For Si7Ge3 (R3m), the biaxial strain in the (0001) plane is sought at which the density comes to 3.219 g/cm³ (within 0.007 g/cm³). Calculations with Tersoff in LAMMPS were used for this. Only a fixed set of settings can be used for the runs, namely -1, 0, +1 and +2 %.

Starting at 0 %, the result is 3.314 g/cm³. The value so far is too high. Since stretching a crystal usually lowers its density, the next run uses +1 %, which gives 3.264 g/cm³. A straight line through the last two runs reaches the target at about +1.9 %. The nearest available setting is +2 %, which gives 3.215 g/cm³. This falls within the tolerance, so the search is complete after three runs.